# Which of the crystals of space group P-3m1 meets a target density

Which of 12 crystals of space group P-3m1 has a density of 6.04 g/cm³, within 0.20 g/cm³? The density is calculated with PBEsol in Quantum ESPRESSO 7.5, one candidate at a time.

Here is the mean atomic mass of every candidate, which is known beforehand.

| candidate | mean atomic mass (u) |
|---|---|
| MnPdTe2 | 104.14 |
| Ti3SbO2 | 49.56 |
| K2PtC2 | 59.46 |
| CoCuPd | 76.30 |
| BaMg2Bi2 | 120.78 |
| CdPb2Se3 | 127.29 |
| CrMoN2 | 43.99 |
| SrMg2N2 | 32.85 |
| Li2InRhO4 | 36.95 |
| Mn2CdSiO6 | 34.64 |
| CrAuTe2 | 126.04 |
| Ti3AsO2 | 41.75 |

Previous results for crystals of space group P-3m1 point to a simple pattern. Where the mean atomic mass is higher, the density is mostly higher as well, and the search follows that.

The search opens with CrMoN2, and the result is 8.26 g/cm³. Above target. Next is SrMg2N2, chosen for its lower mean atomic mass (32.85 u), and it gives 3.83 g/cm³. A straight line through the last two results puts the target at a mean atomic mass of about 38.41 u. Of the crystals left, Li2InRhO4 comes nearest, at 36.95 u, and gives 4.92 g/cm³. Since the value falls short, we turn to Ti3AsO2, with a higher mean atomic mass of 41.75 u. The result is 5.95 g/cm³. This crystal meets the target, so the search is done.